Which share of Li replaced by K gives LiBr (rock salt) a mean nearest-neighbour distance of 3.1925 Å, within 0.0300 Å? To find out, we ran PBEsol calculations in VASP at several settings. We were able to run the calculations at 0, 25, 50, 75 and 100 %, and at no other settings.

A first calculation at 25 % gives a value of 2.9246 Å.

This is too low, and a single run does not show which way to go. A second run at 0 % gives 2.7050 Å.

Based on a linear estimate through the last two runs, the target should lie at about 55 %. At 50 %, the nearest available setting, the result is 3.0694 Å.

From a straight line through the latest two values, the target falls at roughly 67 %. Running the nearest setting, 75 %, gives 3.1859 Å.

The result is close enough to the target of 3.1925 Å, and the search stops after four runs.